### Searching crystals that contain boron for a wanted formation energy

Which of 9 crystals that contain boron has a formation energy of −1.289 eV/atom, within 0.060 eV/atom? We calculate the formation energy for one candidate at a time with AM05 in SIESTA 5.4.2.

The table below gives the mean nearest-neighbour distance for each candidate, as obtained in earlier calculations.

| candidate | mean nearest-neighbour distance (Å) |
|---|---|
| Ga2BN3 (R3) | 1.719 |
| InB4Sb4As (R3m) | 2.290 |
| Al2In3BN6 (Cm) | 1.853 |
| RbZn2BCl2O3 (R32) | 1.921 |
| AlBN2 (Pmc2_1) | 1.662 |
| AlB6Sb3N4 (Cm) | 1.819 |
| ScAlB2N4 (Pm) | 1.681 |
| W4BS (I-4m2) | 2.228 |
| InBSbAs (Pmm2) | 2.293 |

For crystals that contain boron, earlier results suggest that the formation energy is mostly higher where the mean nearest-neighbour distance is larger. We let this guide the search.

1. Our first choice is Al2In3BN6. Its formation energy is −0.487 eV/atom.
2. That is too high, so next comes a crystal with a smaller mean nearest-neighbour distance: AlBN2, whose mean nearest-neighbour distance is 1.662 Å. It gives −1.258 eV/atom.

The value agrees with the target within the tolerance, and the search is complete after two runs.